This part records a search among 12 films that contain boron for a density of states near the Fermi level of 0.31 states/eV per atom, within 0.02 states/eV per atom. Each candidate was calculated on its own with LDA in VASP.

The table below lists the mean nearest-neighbour distance of each candidate, taken from earlier calculations.

```
candidate       crystal structure                    film  mean nearest-neighbour distance (Å)
LaNiBN(100)                P4/nmm                   3.7 Å                                1.812
MgTiB4(11-20)              P6/mmm                   4.5 Å                                1.892
TiB(001)                     Pnma                   9.0 Å                                1.998
YB4(100)                   P4/mbm                  10.5 Å                                1.852
NbWB2(010)                   Amm2                   6.4 Å                                2.030
Fe2B(101)                  I4/mcm                   6.3 Å                                2.039
Fe3NiB2(110)                 Fmm2                   5.3 Å                                2.021
ZrB2(11-20)                     –  9 Å, Zr at the surface                                1.993
AlRe2B2(110)                 Cmmm                   5.8 Å                                2.027
Fe2CoNiB2(110)               Fmm2                   5.3 Å                                2.019
LuNi2B2C(100)              I4/mmm                   3.4 Å                                1.779
Zr2TiB6(11-20)                  –  9 Å, Ti at the surface                                1.974
```

The choice of candidates follows earlier results for films that contain boron: there, those whose mean nearest-neighbour distance is larger mostly have a density of states near the Fermi level that is higher as well.

First I calculated AlRe2B2(110) and got 0.78 states/eV per atom. The result was above the target, so the next run was YB4(100), with its smaller mean nearest-neighbour distance of 1.852 Å. It gave 0.23 states/eV per atom. A linear estimate from the last two results points to a mean nearest-neighbour distance of about 1.877 Å. Among those left, MgTiB4(11-20) with 1.892 Å comes closest, and its result was 0.51 states/eV per atom. After three runs, I stopped the search without a match. Judging from the results so far and the rule that guided the search, the wanted crystal should have a mean nearest-neighbour distance between 1.852 Å and 1.892 Å, but none of the untried candidates lies in that range. The closest result was that of YB4(100), at 0.23 states/eV per atom.